Among 13 crystals of space group P1, we look for a crystal whose band gap equals 2.222 eV within 0.100 eV. Each candidate is calculated in turn with PBE in SIESTA 5.4.2. We use crystal structures that were previously relaxed with PBEsol.

We list the known mean atomic mass of all candidates below.

| candidate | mean atomic mass (u) |
|---|---|
| Al5InAs2P4 | 43.62 |
| ScAlGa2O6 | 30.74 |
| Mg4Si2GeSnN8 | 28.55 |
| La2YScBe4O10 | 33.76 |
| AlInB6As4P4 | 39.39 |
| Si6Ge3Sn2C | 52.99 |
| Si6GeSn2C3 | 42.88 |
| HfSi2Ge2Sn3O16 | 41.33 |
| LiMg2Ag3C4O12 | 28.15 |
| Si10Ge5Sn | 47.67 |
| ZrHf2Ge3N8 | 55.58 |
| Ta4Nb2CN2 | 105.52 |
| Mg4SiGeSn2N8 | 34.21 |

For crystals of space group P1, earlier results link a higher mean atomic mass to a smaller band gap in most cases, which directs the search. We start with Ta4Nb2CN2, whose band gap comes out at 0.000 eV. To bring the value up, we select ZrHf2Ge3N8, whose mean atomic mass of 55.58 u is lower, and obtain 2.278 eV. This crystal meets the requirement, and no further candidates need checking.